Which strain along [100] under uniaxial stress gives Ga4Sb2AsP (Pm) the wanted uniaxial stress

The aim was to find the strain along [100] under uniaxial stress at which the uniaxial stress of Ga4Sb2AsP (Pm) reached 1.6 GPa, within 0.2 GPa. Calculations with PBE+D3 in SIESTA were used. Runs were possible only at -2.4, -1.2, +1.2 and +2.4 %.

The search started at -1.2 %, which gave -0.8 GPa. It is known that more stretching needs more tensile stress. Because the current value was too low, +2.4 % was chosen next. It gave 1.6 GPa. This was close enough to 1.6 GPa to end the search. In total it took two runs.